For Si2GeSnO8 (Imm2), which biaxial strain in the (010) plane gives a minimum direct gap of 1.992 eV, within 0.060 eV? Each run is a BLYP calculation in SIESTA. The atomic positions and cells were relaxed with PBEsol before this step. The calculations can be done at -2, -1, 0, +1 and +2 % and at no other setting.

A first calculation at 0 % yields 2.541 eV.

Too high. A single run cannot tell which way to go. The next run is at −2 %: 3.128 eV.

By a linear estimate the target lies near +1.9 %. The nearest setting available is +2 %. Result: 1.956 eV.

The result is close enough to the target 1.992 eV. No further run is needed.